## Tuning the lattice parameter c of AlGa3O6 (R3) through the share of Ga replaced by In

To find the share of Ga replaced by In at which AlGa3O6 (R3) attains a lattice parameter c of 13.600 Å, within 0.040 Å, we performed a series of PBEsol calculations with the unnamed plane-wave code. Since runs are possible only at 0, 33.3, 66.7 and 100 %, the answer is restricted to these values.

An initial calculation at 33.3 % yields 13.473 Å. With the value below the target and only one run available, we probed the dependence with a calculation at 0 %, which gives 13.336 Å. From a linear estimate through the previous two runs, the target should lie at about 64 %. The closest setting that can be used is 66.7 %, and it gives 13.585 Å. This is close enough to the target of 13.600 Å to fall within the tolerance, which ended the search.